### Tuning the volume per atom of SiGeN2O (P2_1) through the biaxial strain in the (100) plane

The question here is at which biaxial strain in the (100) plane the volume per atom of SiGeN2O (P2_1) reaches 13.080 Å³, within 0.020 Å³, and we answer it with r2SCAN calculations in the unnamed code. Now, runs can be done at -0.75, 0, +0.75 and +1.5 %, but not at any other setting.

The first run is at 0 %, and it comes out at 12.811 Å³.
The value so far is too low, and since stretching a crystal usually gives it more volume, the next setting to try is +0.75 %, which gives 12.950 Å³.
From the last two runs, a straight line suggests about +1.45 %. So +1.5 % is next, being the nearest we have, and it comes out at 13.089 Å³.
That is close enough, and with three runs made the search is finished.